Using PET-OMAD-S in UPET, the Young's modulus is calculated for candidates from a set of 12 crystals that contain hafnium, one after another, until one reaches 223.3 GPa within 10.0 GPa. The table below lists the formation energy of each candidate, taken from earlier calculations.

```
candidate           formation energy (eV/atom)
Hf2TiC2N (P3m1)                          -1.33
ZrHf (R-3m)                               0.05
Zr5HfTi4Si6 (Amm2)                       -0.90
HfTi2Ta2Si5 (R3m)                        -0.38
Hf3Sn3N8 (P-6)                           -0.68
HfNbC2 (P4/nmm)                          -0.84
Hf2Ti5N7 (Immm)                          -1.93
ZrHfSi2 (P2_1/c)                         -0.96
ZrHf5N6 (C2/m)                           -1.95
Zr2HfWC4 (Cm)                            -0.76
ZrHfTi2N2 (Amm2)                         -1.44
Hf4Si3Ge (Cmmm)                          -0.53
```

The choice is guided by earlier results for crystals that contain hafnium, in which a higher formation energy was mostly accompanied by a lower Young's modulus. The search begins with Zr5HfTi4Si6, and the calculation gives 182.6 GPa. Because the last result is too low, the search moves to a crystal with a lower formation energy, namely ZrHfSi2 (-0.96 eV/atom). The result is 219.8 GPa. Since this result is within the tolerance of the target value, the search among the candidates is complete.